Pressure needed to reach a target basal-plane phonon-limited resistivity at 300 K in MoSi2 (I4/mmm)

For MoSi2 (I4/mmm), the question is which pressure gives a basal-plane phonon-limited resistivity at 300 K of 15.4 μΩ cm, within 0.2 μΩ cm. Calculations with r2SCAN, run in the unnamed plane-wave code, are used to answer it. Calculations are available only at the following settings: 0, 3, 6 and 12 GPa.

The first run, at 0 GPa, gives 16.4 μΩ cm. The search began at one boundary of the settings, where the value proved too high. Moving to the only side left, it tries 3 GPa and finds 15.5 μΩ cm. That result is close enough to the target of 15.4 μΩ cm, and no further runs are needed.